Calculations with LDA in GPAW determine the biaxial strain in the (0001) plane at which ZrS2 (CdI2 type) has a band gap of 0.33 eV, to within 0.01 eV. The available settings are limited to -2.4, -1.6, -0.8 and 0 %.

The first run, at 0 %, gives 0.44 eV.

Run one sat at the edge of the available settings and came out too high. With one side left to search, −1.6 % is next. Result: 0.32 eV. This is within tolerance. The search ends.